For Te6H2C7 (P-1), the goal is an in-plane stress of 0.18 GPa within 0.03 GPa, and the biaxial strain in the (100) plane that gives it is sought through HSE06+D3 calculations in VASP 6.6.1. The available settings were limited to -1, -0.5, +0.5 and +1 %.

At +1 %, the first run yields 0.26 GPa. With the value too high, the choice of the next setting follows from the fact that more stretching needs more tensile stress. It is +0.5 %, with a result of 0.16 GPa. This is within the tolerance, and the search ends after two runs. Interpolation between the runs puts the setting for exactly 0.18 GPa at about +0.600 %.